The question is which biaxial strain in the (001) plane brings the volume per atom of Sc5PN4 (I4/m) to 13.44 Å³, within 0.02 Å³. Calculations with PBE in VASP answer it. The set of possible settings is limited to 0, +0.75, +1.5 and +2.25 %.

Run one is at 0 %. It gives 12.99 Å³. The value so far is too low. It is known that stretching a crystal usually gives it more volume. This points to +1.5 %. The run there gave 13.28 Å³. The linear estimate from the last two runs is about +2.33 %. The closest setting on offer is +2.25 %. The result is 13.43 Å³. The result lies within the tolerance. No further runs are needed.

For reference, each run from the steps above is listed here in sequence.

| strain (%) | volume per atom (Å³) |
|---|---|
| 0 | 12.99 |
| 1.5 | 13.28 |
| 2.25 | 13.43 |